### A search among crystals that contain cadmium for a prescribed effective electron mass

Sequential LDA calculations in VASP 6.6.1 are used to identify, among 13 crystals that contain cadmium, a crystal with an effective electron mass of 0.12 mₑ within 0.02 mₑ.

Earlier calculations give the minimum direct gap of each candidate:

| candidate | structure | minimum direct gap (eV) |
|---|---|---|
| Mg4ZnCdO6 | P2/m | 2.8 |
| Cd6SeS5 | P3m1 | 0.6 |
| ScInCdO4 | R3m | 1.3 |
| In2CdTe4 | I-4 | 0.7 |
| CdTe | zinc blende | 0.6 |
| Cd2TeSe | P-4m2 | 0.4 |
| TiCdN2 | I-42d | 2.5 |
| Cs2CdSe2O6 | R-3m | 4.0 |
| ZnCd5Te6 | P3m1 | 0.6 |
| In2CdS4 | spinel | 1.3 |
| CdPbTe2 | P3m1 | 1.3 |
| SrCdO2 | R-3m | 2.3 |
| CdS | zinc blende | 1.0 |

Previous results for crystals that contain cadmium establish a tendency for the effective electron mass to be larger where the minimum direct gap is larger. The search makes use of this.

1. The search starts with Cs2CdSe2O6: 0.62 mₑ.
2. Since the result is too high, the next candidate has a smaller minimum direct gap. In2CdS4, with 1.3 eV, gives 0.11 mₑ.

With this result, the crystal matching the target of 0.12 mₑ is found.